**Adjustment of pressure to reach the required density of Ta2O5 (Pmmn)**

The objective was a density of 7.8 g/cm³ (tolerance 0.1 g/cm³) for Ta2O5 (Pmmn), adjusted through the pressure. Runs were done in VASP with PBE. The calculations could be set up at 0, 3, 6 and 12 GPa and at no other settings.

A first calculation at 3 GPa returned 7.5 g/cm³. It was known that pressure raises the density. As the current value was too low, the search moved to 6 GPa, which gave 7.6 g/cm³. A straight line through the last two runs reached the target at about 12.0 GPa. The nearest available setting was 12 GPa, which gave 7.8 g/cm³. That value lay within the tolerance, and the search was closed.